## Search over biaxial strain in the (001) plane for a target mean nearest-neighbour distance in Fe (I4/mmm)

Sought here is the biaxial strain in the (001) plane that gives Fe (I4/mmm) a mean nearest-neighbour distance of 2.3935 Å within 0.0040 Å. The values come from PBE in VASP. Sampling is restricted to -1, 0, +1 and +2 %, with nothing in between.

Starting at 0 % yields 2.4187 Å.

So far the result is too high. Because stretching a crystal usually moves its atoms apart, the search turns to -1 %. The run there gives 2.3945 Å.

The target of 2.3935 Å is met within the tolerance, and the search is complete after two runs.